We look among 13 crystals that contain zinc for one with a formation energy of -0.701 eV/atom, to within 0.070 eV/atom. Each candidate is calculated separately with PBEsol in SIESTA 5.4.2.

From earlier calculations, the mean nearest-neighbour distance of each candidate is already known:

```json
[
  {"candidate": "MgZnCd2Se4", "structure": "P3m1", "mean nearest-neighbour distance (Å)": 2.569},
  {"candidate": "Zn4Ni2PdPt", "structure": "Pmmm", "mean nearest-neighbour distance (Å)": 2.535},
  {"candidate": "ZnCdTe2", "structure": "R-3m", "mean nearest-neighbour distance (Å)": 2.907},
  {"candidate": "TiZn", "structure": "CsCl type", "mean nearest-neighbour distance (Å)": 2.673},
  {"candidate": "Cs2ZnCl4", "structure": "P2_1/m", "mean nearest-neighbour distance (Å)": 2.606},
  {"candidate": "NaZnP", "structure": "P4/nmm", "mean nearest-neighbour distance (Å)": 2.636},
  {"candidate": "ZnS", "structure": "wurtzite", "mean nearest-neighbour distance (Å)": 2.313},
  {"candidate": "Mg2ZnO3", "structure": "Immm", "mean nearest-neighbour distance (Å)": 2.115},
  {"candidate": "Zn6TeSeS4", "structure": "P3m1", "mean nearest-neighbour distance (Å)": 2.365},
  {"candidate": "MgZnSn2O6", "structure": "Cm", "mean nearest-neighbour distance (Å)": 2.017},
  {"candidate": "ZnPbTe2", "structure": "R-3m", "mean nearest-neighbour distance (Å)": 2.977},
  {"candidate": "Li2ZnGe", "structure": "F-43m", "mean nearest-neighbour distance (Å)": 2.630},
  {"candidate": "MgZn2CdO4", "structure": "Ima2", "mean nearest-neighbour distance (Å)": 1.978}
]
```

Among crystals that contain zinc, a larger mean nearest-neighbour distance has mostly gone with a higher formation energy in earlier results, and this guides which candidate to try next. Run 1: Mg2ZnO3, giving -2.432 eV/atom. To bring the value up toward the target, we try a larger mean nearest-neighbour distance. ZnCdTe2, at 2.907 Å, gives -0.165 eV/atom. A straight line through the last two results suggests a mean nearest-neighbour distance near 2.720 Å. TiZn, at 2.673 Å, is the nearest remaining candidate and yields -0.196 eV/atom. That is above the target, so the next candidate should have a smaller mean nearest-neighbour distance: Zn4Ni2PdPt, whose mean nearest-neighbour distance is 2.535 Å. It gives -0.404 eV/atom. According to a straight line through the two most recent results, the target corresponds to a mean nearest-neighbour distance of about 2.338 Å. The candidate closest to this value is ZnS, with 2.313 Å, and it produces -0.904 eV/atom. The last two results, joined by a straight line, indicate a mean nearest-neighbour distance of about 2.403 Å. The next candidate is therefore Zn6TeSeS4, whose mean nearest-neighbour distance of 2.365 Å is closest, and the calculation gives -0.647 eV/atom. This crystal falls within the tolerance of the target, so the search ends with it.